For BaMnSb2 (I4/mmm), the pressure is sought at which the maximum atomic spin moment equals 3.993 μB to within 0.008 μB. The runs use r2SCAN in VASP. Calculations can be done at 0, 2, 4 and 8 GPa and at no other setting.

At 0 GPa, the first run gives 4.154 μB. A value that is too high at the outermost setting leaves a single direction open. The search therefore continues with 4 GPa and obtains 4.067 μB. A straight line through the two latest results crosses the target near 7.4 GPa. The closest available setting is 8 GPa, and it yields 3.995 μB. With this value the target of 3.993 μB is met, and no further run is needed.